The aim here is to identify, among 10 crystals that contain palladium, a crystal whose volume per atom equals 11.552 Å³ within 0.300 Å³. Candidates are calculated one after another with PET-OMat-S in UPET.

The table below gives the mean atomic mass of every candidate, which is known in advance.

```
candidate,structure,mean atomic mass (u)
Zr3Cu4Pd,Im-3m,79.3
SrPdPtAs2,P4/nmm,107.8
Pd3Ir2,Immm,140.7
MnCoNi2Pd2Pt2,Pmmm,104.3
Co3PdGe4,Pm,71.7
PdPtSi,P-43m,109.9
Pd7Sb,Fm-3m,108.3
InPd2BiSb2,R3m,130.0
Fe3Pd2Pt,P4/mmm,95.9
Mn2CoNi12Pd,I4/mmm,61.2
```

For crystals that contain palladium, earlier results suggest that a higher mean atomic mass usually accompanies a larger volume per atom, and the candidates are chosen with this in mind.

The search begins with MnCoNi2Pd2Pt2, whose volume per atom is calculated to be 13.638 Å³. The result lies above the target. A candidate with a lower mean atomic mass is therefore selected, namely Zr3Cu4Pd, at 79.3 u, and its calculation yields 16.394 Å³. Against the expected tendency, Zr3Cu4Pd lies further from the target than before. The mean atomic mass evidently does not determine the outcome on its own, and the search proceeds. To lower the result, the search moves to a lower mean atomic mass, selecting Mn2CoNi12Pd (61.2 u). The value obtained is 11.363 Å³. The result matches the target of 11.552 Å³, so this crystal is the one sought.